### Search among crystals of two elements for a target effective electron mass

We search 12 crystals of two elements for an effective electron mass of 0.54 mₑ within 0.02 mₑ. The effective electron mass of each candidate is calculated separately with GLLB-SC in GPAW. The geometries used here come from an earlier relaxation with r2SCAN+D3(BJ). Previous calculations give the minimum direct gap of all candidates. They are shown in the following table.

| candidate | minimum direct gap (eV) |
|---|---|
| BaO (P4/nmm) | 6.652 |
| MgI2 (CdI2 type) | 6.320 |
| AsI3 (R-3) | 3.386 |
| HfCl4 (P2/c) | 6.405 |
| InSe (P-6m2) | 1.012 |
| MoSe2 (P6_3/mmc) | 1.765 |
| AlSe (P-6m2) | 3.404 |
| BiBr3 (C2/m) | 4.472 |
| TeBr2 (rutile) | 1.691 |
| BeCl2 (Ibam) | 10.576 |
| CuI (P3m1) | 3.124 |
| SiSe2 (Ibam) | 3.504 |

The choice of candidates is guided by earlier results for crystals of two elements. In these, the effective electron mass is mostly larger when the minimum direct gap is larger. Starting with HfCl4, the result is 2.47 mₑ. Too high a result calls for a smaller minimum direct gap. The candidate TeBr2, at 1.691 eV, gives 0.53 mₑ. The result agrees with the target of 0.54 mₑ within the tolerance. This crystal is the one looked for.